Which of 10 films that contain cadmium has a surface energy of 0.748 J/m², within 0.010 J/m²? The surface energy is calculated with PET-MAD-S 1.6+D3(BJ) in UPET, one candidate at a time. The table below lists the mean nearest-neighbour distance of every candidate, taken from earlier calculations.

```
candidate,crystal structure,film,mean nearest-neighbour distance (Å)
Cd4SeS3(010),Cm,4.2 Å,2.475
CdSiN2(11-20),R3m,6.3 Å,1.804
Cd3TeSeS(11-20),P3m1,4.4 Å,2.552
Cd4HgTe4Se(100),Imm2,9.1 Å,2.717
CdHg4Te5(11-20),R3m,9.2 Å,2.773
ZnCdTe2(100),Pmn2_1,6.8 Å,2.643
Zn2CdS3(100),I-4m2,3.9 Å,2.282
ZnCd2SeS2(11-20),P3m1,8.3 Å,2.400
CdHgTeS(11-20),P3m1,8.9 Å,2.564
Zn4CdSe5(11-20),R3m,8.1 Å,2.417
```

Earlier results for films that contain cadmium show that those with a larger mean nearest-neighbour distance mostly have a lower surface energy. This guides the choice of candidates. For Cd4SeS3(010), the first candidate, the surface energy comes out at 0.461 J/m². Below target, so the search moves to Zn2CdS3(100), with a smaller mean nearest-neighbour distance (2.282 Å), and obtains 0.550 J/m². A linear estimate from the last two results points to a mean nearest-neighbour distance near 1.853 Å. The closest remaining candidate is CdSiN2(11-20), at 1.804 Å, with 0.754 J/m². This crystal meets the target of 0.748 J/m², and the search stops here.